## Searching crystals that contain oxygen for a wanted band gap

Here we search 8 crystals that contain oxygen for a band gap of 1.04 eV. The tolerance is 0.04 eV. We calculate one candidate after the other with PBEsol+D3 in SIESTA.

The table below lists the volume per atom for every candidate, taken from earlier calculations.

| candidate | volume per atom (Å³) |
|---|---|
| KTlO2 (Fd-3m) | 28.16 |
| MgZn2CdO4 (Ima2) | 13.25 |
| AlAgO2 (I-42d) | 12.41 |
| KLaSn2O6 (P4/mmm) | 13.58 |
| Na2O (Pn-3m) | 20.52 |
| NaO (P-62m) | 12.03 |
| Mg3CdO4 (Amm2) | 13.58 |
| Sr2Sb2S3O2 (C2/m) | 20.86 |

Earlier results for crystals that contain oxygen link the two properties the opposite way: a larger volume per atom mostly comes with a smaller band gap. This holds for crystals that contain oxygen, and we use it to guide the choice. The first candidate is NaO. Its band gap comes out as 1.81 eV. We are above the target. So we look for a larger volume per atom. Na2O, at 20.52 Å³, gives 0.66 eV. The result is too low. We move to a smaller volume per atom and take KLaSn2O6 (13.58 Å³). It gives 1.06 eV. KLaSn2O6 gives 1.06 eV. That meets the target of 1.04 eV. It took three runs.